**Searching crystals of space group R-3c for a given lattice thermal conductivity at 300 K**

The question is which of 12 crystals of space group R-3c has a lattice thermal conductivity at 300 K of 41 W/(m K), within 2 W/(m K). The lattice thermal conductivity at 300 K is calculated with PBEsol in VASP, for one candidate at a time. Below, the Debye temperature of each candidate is given. All values stem from earlier calculations.

\begin{tabular}{lr}
\hline
candidate & elastic Debye temperature (K) \\
\hline
TeO3 & 577 \\
ScBO3 & 746 \\
Al2O3 & 1008 \\
AlF3 & 645 \\
ZnCO3 & 557 \\
Al2S3 & 564 \\
ScBSe3 & 301 \\
LuBO3 & 460 \\
CaCO3 & 501 \\
InBO3 & 550 \\
AlBO3 & 1044 \\
ScBS3 & 439 \\
\hline
\end{tabular}

Earlier results for crystals of space group R-3c show that those with a higher Debye temperature mostly have a higher lattice thermal conductivity at 300 K. This guides the choice. The first calculation is for InBO3. Its lattice thermal conductivity at 300 K is 16 W/(m K). This lies below the target. A crystal with a higher Debye temperature is tried next: Al2O3, at 1008 K. The result is 35 W/(m K). This is too low. So the next candidate should have a higher Debye temperature. It is AlBO3, with a Debye temperature of 1044 K. It gives 42 W/(m K). This crystal fits. Three runs were made in all.